Picking from crystals that contain lithium by minimum direct gap

Target minimum direct gap: 2.1 eV, within 0.1 eV. Candidates: 13 crystals that contain lithium. Calculated one by one, RPBE, SIESTA 5.4.2.

Each candidate already has a calculated formation energy. The values are below.

| candidate | formation energy (eV/atom) |
|---|---|
| LiPtClO6 (P312) | -0.0357 |
| Li2TaNbO6 (R3) | -2.5679 |
| LiCo2CuO4 (C2/m) | -0.9574 |
| LiZrHfBiO6 (I-4) | -2.4546 |
| LiLaZrHfO6 (I-4) | -3.0891 |
| LiPdClO6 (P312) | 0.0495 |
| Li2BiAsF12 (P-1) | -2.2582 |
| LiScZrHfO6 (I-4) | -2.9562 |
| Na3Li3Sb2 (P3m1) | -0.4862 |
| Cs2LiLaCl6 (Fm-3m) | -2.3936 |
| LiYZrHfO6 (I-4) | -3.0537 |
| Na3Li3P2 (P3m1) | -0.4504 |
| LiTaO3 (R3c) | -2.6412 |

We pick using a trend seen before in crystals that contain lithium. Those with a higher formation energy mostly have a smaller minimum direct gap. The trend is not assumed beyond crystals that contain lithium.

Began with LiYZrHfO6, which gives 3.9 eV. Too high. Next comes LiCo2CuO4, whose formation energy is higher at -0.9574 eV/atom. Its result is 0.6 eV. From the last two results, a straight line points to a formation energy of about -1.9103 eV/atom. Ran Li2BiAsF12 (-2.2582 eV/atom): 2.1 eV. That matches the target of 2.1 eV. This is the crystal we looked for.